This brief looks among 13 crystals that contain calcium for one with a band gap of 7.07 eV, with a tolerance of 0.09 eV. Runs use LDA in GPAW 26.7.0, one candidate at a time. I used structures that had already been relaxed with PBE.

The mean atomic mass is already known for each candidate, as listed below.

```
candidate,structure,mean atomic mass (u)
Ca2GaAuO4,P4/mmm,51.36
CaPd2As2,I4/mmm,80.55
SrCaTi2O6,I4mm,31.94
CaTi4S8,R-3m,37.54
CaTi2PbSO5,Amm2,45.51
CaS,rock salt,36.07
CaPb2Cl6,I4/mmm,74.13
Na3CaYSe4,P-43m,57.09
CaF2,Pnma,26.02
CaHgGeSe3,P-6,91.70
Ca4Ag2PbBi,R-3m,99.03
Ca4Li2PbBi,R-3m,73.80
CaTiSeO2,Amm2,39.78
```

Among crystals that contain calcium, a higher mean atomic mass has mostly gone with a smaller band gap in earlier results. This guides which candidate I try next.

First, CaS: 2.23 eV.

Below the target, so the next candidate should have a lower mean atomic mass. CaF2, at 26.02 u, gives 7.10 eV.

This crystal fits the requirement. Search complete.